The aim is to find which of 14 crystals of space group P1 has a mean nearest-neighbour distance of 1.9679 Å, within 0.0300 Å. The mean nearest-neighbour distance is calculated with PBE in VASP 6.6.1, one candidate at a time. For all candidates, the mean atomic mass is known beforehand:

```
candidate       mean atomic mass (u)
ZrWS4                             67
SiGe4SnN8                         39
YScNb2O8                          37
Mg4SiGe3N8                        28
MgMo2P2O10                        29
Zr2Zn4SiGeN8                      41
AlGaIn3Sb5                       105
In2Cu2Te2SeS                      90
MgCr2P2O10                        23
HfSiGe2N4O2                       44
ScInSiGeO7                        34
MgW2P2O10                         41
Li2Al2Si3GeO12                    21
Al5InWO12                         33
```

The choice is guided by earlier results for crystals of space group P1: where the mean atomic mass is higher, the mean nearest-neighbour distance is mostly larger as well.

First, AlGaIn3Sb5 is calculated: 2.7505 Å.

This is too high, so a crystal with a lower mean atomic mass is next: HfSiGe2N4O2, at 44 u. It gives 1.7675 Å.

The value is below the target. A candidate with a higher mean atomic mass, ZrWS4 at 67 u, gives 2.3041 Å.

No untried candidate has a mean atomic mass between 44 u and 67 u, the interval that the results and the search rule give for a target of 1.9679 Å. The search therefore stops here. The nearest value was 1.7675 Å, for HfSiGe2N4O2.